For LiV2O4 (spinel), the aim is an in-plane stress of -3.4 GPa within 0.3 GPa, reached by varying the biaxial strain in the (001) plane. The runs use PBEsol in Quantum ESPRESSO. Runs can be carried out at -1.5, -0.75, +0.75 and +1.5 %, and at no other setting.

The search begins at +0.75 %, where the result is 1.6 GPa. Physical reasoning fixes the next step. The present value is too high, and more stretching needs more tensile stress, so the search continues with -1.5 %, giving -3.5 GPa. With the result inside the tolerance, the search is complete after two runs.